### Elastic constant C13 among crystals of space group R-3

The aim is to identify, among 13 crystals of space group R-3, a crystal whose elastic constant C13 is 117.49 GPa within 3.00 GPa. Calculations with MACE-MPA-0+D3(BJ) in MACE are performed on one candidate at a time.

Previous calculations have established the formation energy of each candidate, and these values are summarized in the table.

```
candidate,formation energy (eV/atom)
Mg6TeSeO12,-2.2814
ScAlO3,-3.4607
GePTe3,0.0915
Ce2AlGaO6,-3.1104
La2AlGaO6,-3.2624
CaPbO3,-2.0263
TaNbAg2O6,-2.0496
ScAl3O6,-3.3093
La2SnPbO6,-2.5998
YAlO3,-3.4076
AlGaBi2O6,-2.0238
Li2NbBiO6,-2.0296
LaMg2TaO6,-3.1172
```

Among crystals of space group R-3, previous calculations indicate that a higher formation energy generally accompanies a lower elastic constant C13. The search is directed accordingly. Starting with YAlO3, the calculated elastic constant C13 amounts to 101.19 GPa. This result is too low, so a crystal with a lower formation energy is taken next: ScAlO3, whose formation energy is −3.4607 eV/atom. It gives 118.05 GPa. Accordingly, this is the crystal sought, and no further candidates need to be examined.